The aim is to find, among 11 crystals of space group I222, one with a formation energy of −0.934 eV/atom, within 0.100 eV/atom. We calculate the formation energy for one candidate at a time with r2SCAN in VASP.

From earlier calculations, the candidates have the following values of mean nearest-neighbour distance:

```
candidate	mean nearest-neighbour distance (Å)
KNaAlGaTe4	2.854
HfTa4NbSi12	2.574
ZrHf4GeO12	1.881
GaInS2	2.540
AlGaIn2Se4	2.661
Al2GaInSe4	2.576
Au2SiPbS4	2.295
GaInSe2	2.670
Na4ZnCdS4	2.539
GaInTe2	2.886
Zr6HfMoO16	2.053
```

Since earlier results for crystals of space group I222 show a larger mean nearest-neighbour distance mostly going with a higher formation energy, the search follows that pattern when choosing candidates.

We start with GaInSe2, which gives −0.510 eV/atom.

Since that is too high, we pick GaInS2, whose mean nearest-neighbour distance is smaller at 2.540 Å. Its result is −0.554 eV/atom.

That is too high, so next comes a crystal with a smaller mean nearest-neighbour distance: Na4ZnCdS4, at 2.539 Å. It gives −1.122 eV/atom.

After three runs, the search ends without a match. Going by the results so far and the rule behind the search, the crystal we want should have a mean nearest-neighbour distance between 2.539 Å and 2.540 Å, but none of the untried candidates falls in that range. The nearest result was Na4ZnCdS4's, at −1.122 eV/atom.